The question here is which of 11 crystals that contain calcium reaches an effective electron mass of 2.26 mₑ, give or take 0.03 mₑ. We calculated the effective electron mass one candidate at a time, using PBEsol in Quantum ESPRESSO 7.5. The geometries were relaxed first, using PBE, and then kept fixed for these calculations.

Here are the band gaps of all the candidates, as found in earlier calculations.

| candidate | structure | band gap (eV) |
|---|---|---|
| CaMgAsI | Pmm2 | 1.0 |
| Sr2CaMoO6 | Fm-3m | 2.0 |
| CaCdAsI | Pmm2 | 1.0 |
| CaSc2HfO6 | R3 | 4.4 |
| CaZnAsI | Pmm2 | 1.1 |
| BaCaTi2O6 | Amm2 | 2.2 |
| CaSc2CO2 | I4/mmm | 0.6 |
| CaZn2TeS2 | Imm2 | 0.5 |
| SrCaZr2O6 | P4/mmm | 3.3 |
| CaMgZnN2 | P2/c | 1.2 |
| CaCN2 | R-3m | 3.4 |

Previous results for crystals that contain calcium suggest that the band gap and the effective electron mass tend to rise together: a larger band gap mostly means a larger effective electron mass. We let this guide our choice.

First we calculated CaMgAsI: 0.20 mₑ. This is lower than we want, so we went to CaSc2HfO6, whose band gap of 4.4 eV is larger. We get 2.27 mₑ. That is close enough, so this is the one.